We sought, among 11 crystals that contain nitrogen, one with a minimum direct gap of 4.540 eV, within 0.200 eV. The minimum direct gap was calculated for one candidate at a time, using G0W0@PBE in VASP 6.6.1. For the geometries, we relied on an earlier relaxation with LDA.

The table below lists the known mean atomic mass of each candidate.

| candidate | structure | mean atomic mass (u) |
|---|---|---|
| Ga2InN3 | P3m1 | 49.4 |
| ScAl4GaN6 | P3m1 | 25.6 |
| H4NF | P6_3mc | 6.2 |
| YScGaN3 | P3m1 | 40.9 |
| GaAl3N4 | P3m1 | 25.8 |
| In3BN4 | P3m1 | 51.4 |
| YScAlN3 | P3m1 | 33.8 |
| YScInN3 | P3m1 | 48.5 |
| YScAl2N4 | P2/m | 30.5 |
| Ga3AlN4 | P-43m | 36.5 |
| Sc3GaN4 | Cmmm | 32.6 |

In earlier results for crystals that contain nitrogen, those with a higher mean atomic mass were mostly found to have a smaller minimum direct gap, and the candidates were selected accordingly.

Starting with YScAl2N4, we obtain a minimum direct gap of 1.537 eV. Next, H4NF was chosen for its lower mean atomic mass of 6.2 u, since the previous value was too low. It yields 10.056 eV. Assuming a linear relation between the last two points, the target corresponds to a mean atomic mass of roughly 21.9 u. Among the candidates left, ScAl4GaN6 is closest at 25.6 u, and it yields 4.473 eV. Since its value matches the target of 4.540 eV within the tolerance, this crystal is the one that was looked for.